Here is a search problem. Which of these 10 crystals with the Heusler structure has a minimum optical phonon frequency of 84.5 cm⁻¹ to within 4.0 cm⁻¹? We answer it with UPET 0.3.1 at the PET-OMat-S level, one candidate after another.

The table below lists the mean nearest-neighbour distance of each candidate, known from earlier calculations.

```
candidate  mean nearest-neighbour distance (Å)
NaLi2As                                 2.7858
V2RuRe                                  2.6184
Ni2PdSn                                 2.6386
TiFe2Sn                                 2.6171
CrCo2Si                                 2.4411
KLi2Sb                                  3.1242
Li2CdGe                                 2.7844
TiAl2Pt                                 2.7024
MnNi2Hg                                 2.6284
AlCuRu2                                 2.5845
```

This trend holds for crystals with the Heusler structure in earlier results: a larger mean nearest-neighbour distance mostly comes with a lower minimum optical phonon frequency. It helps us decide which candidate to try.

As a first try we take TiAl2Pt. The calculated minimum optical phonon frequency is 128.9 cm⁻¹. Since the result exceeds the target, the next candidate has a larger mean nearest-neighbour distance. This is Li2CdGe (2.7844 Å), which gives 84.8 cm⁻¹. This crystal fits the target, and the search is done.